Tuning the mean nearest-neighbour distance of Ba2IrO4 (I4/mmm) by biaxial strain in the (001) plane

The task is to locate the biaxial strain in the (001) plane at which Ba2IrO4 (I4/mmm) reaches a mean nearest-neighbour distance of 2.1800 Å, with a tolerance of 0.0004 Å. Calculations were done with LDA in SIESTA 5.4.2. Only the following settings can be checked: -1, 0, +1 and +2 %.

At +1 %, the starting point, the result is 2.1771 Å. So far the value is too low, and stretching a crystal usually moves its atoms apart. On that basis +2 % is next. Outcome: 2.1798 Å. This lies within tolerance of the target of 2.1800 Å, and the search ends after two runs.